Finding a crystal with a given density of states near the Fermi level among crystals of three elements

Which of 11 crystals of three elements has a density of states near the Fermi level of 0.664 states/eV per atom, within 0.030 states/eV per atom? I calculate the density of states near the Fermi level with PBE+SOC in GPAW 26.7.0, one candidate at a time. For the structures, I used the result of a relaxation with r2SCAN done before these runs.

The table below lists the mean atomic mass of each candidate, which is already known.

```
candidate	structure	mean atomic mass (u)
GeSn4C	P3m1	93.25
W2SiGe	Pmmm	117.10
Si4GeC	P3m1	32.83
AlCuIr	C2/m	94.25
Li6TeC	P-6m2	22.66
Pd6Si2Ge	P-62m	85.26
Ru3SiGe4	P3m1	77.73
MgAlMo4	C2/m	72.51
Li6SeC	P-6m2	16.58
GaAgRe2	P4/mmm	137.50
AgAu3Se2	R-3m	142.79
```

The choice follows what earlier results show for crystals of three elements, namely that the density of states near the Fermi level tends to rise with the mean atomic mass.

I start with GaAgRe2, which gives 0.896 states/eV per atom.

That is too high, so I take a crystal with a lower mean atomic mass next: AlCuIr, whose mean atomic mass is 94.25 u. It gives 0.519 states/eV per atom.

A linear estimate from the last two results gives a mean atomic mass of roughly 110.88 u. The closest remaining candidate is W2SiGe (117.10 u), which yields 0.671 states/eV per atom.

The result lies within the tolerance, so this crystal is the one sought.